**On the choice of biaxial strain in the (100) plane that gives Ba2TaGaO6 (P4/mmm) a desired maximum zone-centre phonon frequency without LO shift**

This section follows a search for the biaxial strain in the (100) plane that gives Ba2TaGaO6 (P4/mmm) a maximum zone-centre phonon frequency without LO shift of 660.11 cm⁻¹, within 3.00 cm⁻¹, the maximum zone-centre phonon frequency without LO shift being calculated with PBEsol in VASP. Only the settings -1.2, 0, +1.2 and +2.4 % are open to calculation, which means that the value in question has to be located within this fixed set.

The first run, at 0 %, gives 701.80 cm⁻¹.
The value so far lies above the target, but one run alone does not reveal the direction in which to move, so a second is made at +2.4 %, giving 660.69 cm⁻¹.
The value is within the tolerance, so the search stops at this point.